Among 13 crystals that contain silver, we search for one with an elastic constant C11 of 159.57 GPa within 6.00 GPa. Candidates are computed one by one using optB88-vdW in CP2K 2026.2.

From earlier calculations, the volume per atom of every candidate is already known and is given in the following table.

| candidate | volume per atom (Å³) |
|---|---|
| LiAgCl2 (R3m) | 23.8 |
| InAgO2 (R-3m) | 15.4 |
| AgBiO2 (R-3m) | 19.3 |
| Sc2AgAu (Heusler) | 19.7 |
| AgAsN2 (I-42d) | 13.5 |
| LaAg (CsCl type) | 28.3 |
| LaAgO2 (R-3m) | 19.9 |
| CdAg (CsCl type) | 19.8 |
| ScAgO2 (R-3m) | 14.0 |
| ScAg (CsCl type) | 20.2 |
| Ag3P (ReO3 type) | 28.6 |
| GaAgO2 (R-3m) | 12.6 |
| YAg (CsCl type) | 24.0 |

The choice of candidates relies on a trend from earlier results for crystals that contain silver: a larger volume per atom mostly goes with a lower elastic constant C11.

Starting with AgAsN2 yields 170.33 GPa. Since the value is too high, ScAgO2 is tried next, having a larger volume per atom of 14.0 Å³. It yields 207.69 GPa. This departure for ScAgO2 shows that volume per atom does not fully determine the outcome. We continue with the remaining candidates. Next is AgBiO2, whose volume per atom of 19.3 Å³ is larger. Its result is 111.40 GPa. From a straight line through the two latest points, the target lies near a volume per atom of 16.6 Å³. We calculate InAgO2, at 15.4 Å³, and obtain 161.27 GPa. This crystal is the one sought, and the search ends after four runs.